For CoRu3Si4 (Pm), the question was which strain along [100] under uniaxial stress would bring the mean nearest-neighbour distance to 2.406 Å, within 0.001 Å. Runs with PBE in VASP were made to settle it. Runs could be carried out only at -1.5, -0.75, 0, +0.75 and +1.5 %, so the search was restricted to these settings.

The first run, at 0 %, gave 2.398 Å. Given a value that was too low, and given that stretching a crystal usually moves its atoms apart, the search moved to +0.75 %. The calculation returned 2.402 Å. The linear estimate from the last two runs was about +1.50 %. The closest setting available was +1.5 %, and it gave 2.407 Å. The value was within the tolerance of the target, which ended the search.